## Biaxial strain in the (0001) plane as a handle on the in-plane stress of Li2NbBiO6 (R-3)

The goal is to find the biaxial strain in the (0001) plane at which the in-plane stress for Li2NbBiO6 (R-3) comes to −0.662 GPa, within 0.200 GPa. I ran PBE calculations in SIESTA at several settings. Runs are limited to -1, -0.5, +0.5 and +1 %, and no other settings are available.

First run: +0.5 %, giving 1.030 GPa.

As the value is too high and more stretching needs more tensile stress, the search shifts to −0.5 %. That run gave −0.755 GPa.

This one is inside the tolerance, which ends the search.

Between the calculated settings, interpolation puts exactly −0.662 GPa at around −0.448 %.